Target effective electron mass 0.17 mₑ, tolerance 0.02 mₑ, among 13 crystals of space group P2/m. Calculations one candidate at a time, r2SCAN in VASP. Structures: relaxed with PBEsol before these calculations.

Band gap of each candidate, from earlier calculations:

| candidate | band gap (eV) |
|---|---|
| Ti3GeO8 | 2.0 |
| GeSn3O8 | 1.7 |
| Li4LaNbN4 | 1.2 |
| YAl2GaN4 | 1.3 |
| MgInSe2I | 1.0 |
| Ga5InN6 | 0.5 |
| Sc5InN6 | 0.9 |
| NaLaMg4P4 | 1.3 |
| NaLaMg4Sb4 | 0.8 |
| NaLaMg4Bi4 | 0.8 |
| Hf3GeO8 | 3.1 |
| NaLaMg4As4 | 1.2 |
| LaScO3 | 3.2 |

For crystals of space group P2/m, band gap and effective electron mass have mostly risen together in earlier results: a larger band gap, a larger effective electron mass. Candidates are picked accordingly. The first candidate, YAl2GaN4, gives 0.28 mₑ. Since the value is above the target, MgInSe2I follows, with its smaller band gap of 1.0 eV. It gives 0.17 mₑ. That matches the target within tolerance. The search ends with this crystal.